For CdZnS2 (R3m), we look for the thickness of a film with (11-20) faces that gives a band gap of 2.984 eV within 0.010 eV. The band gap is calculated with HSE06@PBE, using GPAW 26.7.0. The structures used here are not relaxed with the same method. They were relaxed earlier with r2SCAN. For this question, the set of allowed settings is fixed: 5.9, 7.9, 9.9 and 11.8 Å.

The first setting tried is 5.9 Å, which gives 3.027 eV.

The result of the first run, made at the edge of the range of settings, was above the target. This leaves settings on one side only. Of these, 7.9 Å is run next, with the result 2.988 eV.

This result is within the tolerance, and the search ends after two runs.